We searched 10 crystals of the CsCl type for one with a lattice parameter a of 2.978 Å, within 0.010 Å, computing the lattice parameter a of each candidate in turn with PBEsol+D3(BJ)+ATM in GPAW.

The table gives the known mean atomic mass of every candidate.

| candidate | mean atomic mass (u) |
|---|---|
| TiAu | 122.4 |
| AlPt | 111.0 |
| TiAl | 37.4 |
| AlAu | 112.0 |
| TaRu | 141.0 |
| MnRh | 78.9 |
| RuSi | 64.6 |
| TiNi | 53.3 |
| InPd | 110.6 |
| RbAu | 141.2 |

The choice is guided by earlier results for crystals of the CsCl type, in which a higher mean atomic mass mostly came with a larger lattice parameter a.

Starting with TiAu, we obtain 3.192 Å. This is too high, so we turned to a crystal with a lower mean atomic mass: InPd, whose mean atomic mass is 110.6 u, gives 3.215 Å. The result for InPd moved away from the target, against the rule of thumb, so the mean atomic mass is clearly not all that counts. We continued the search nonetheless. Since the result is too high, we chose MnRh, whose mean atomic mass is lower at 78.9 u, and obtained 2.978 Å. The result falls within the tolerance, so this is the crystal the search was looking for.